**Reaching a target volume per atom in LuAuGe (P6_3mc) by varying the pressure**

Which pressure gives LuAuGe (P6_3mc) a volume per atom of 17.8 Å³, within 0.1 Å³? We find out by calculation with PBEsol in VASP 6.6.1. Only the settings 0, 4, 8 and 12 GPa are open to us.

At 4 GPa, the first run yields 18.8 Å³. So far the value is too high. We know that pressure lowers the volume per atom. The search therefore moves to 12 GPa. The result is 17.8 Å³. That result is close enough to the target of 17.8 Å³. The search stops here.